The task is to find the share of P replaced by Sb at which the transverse speed of sound of BP (zinc blende) reaches 7.28 km/s, within 0.20 km/s. Calculations with PBEsol in VASP answer this. Calculations are available only at 0, 25, 50, 75 and 100 %.

At 100 %, the first run gives 3.74 km/s. The first run used an extreme setting. Its value was too low. Only settings on one side remain. The next run uses 50 %. It gives 4.72 km/s. The change was in the right direction but too small. So the search moves on to 25 %. The value there is 5.66 km/s. The direction is right, the step too short. The next setting is 0 %. It yields 7.38 km/s. This is within the tolerance. The search ends here.